# Tuning the minimum direct gap of NaTlO2 (R-3m) through the pressure

The task is to find the pressure at which NaTlO2 (R-3m) has a minimum direct gap of 0.865 eV, within 0.007 eV. Calculations with MS2, run in VASP, provide the answer. Before these calculations, the crystal structures were relaxed with PBEsol. The available runs cover 0, 1.5, 3 and 4.5 GPa and nothing in between.

Starting from 1.5 GPa, the calculation gives 0.911 eV. That is too high, and a single run does not show which way to go, so a second run follows at 4.5 GPa. It gives 1.002 eV.

A linear estimate based on the last two runs lands at about 0.0 GPa, so the next run uses 0 GPa, the nearest available setting. It gives 0.862 eV. The value meets the target of 0.865 eV within the tolerance. The search is complete after three runs.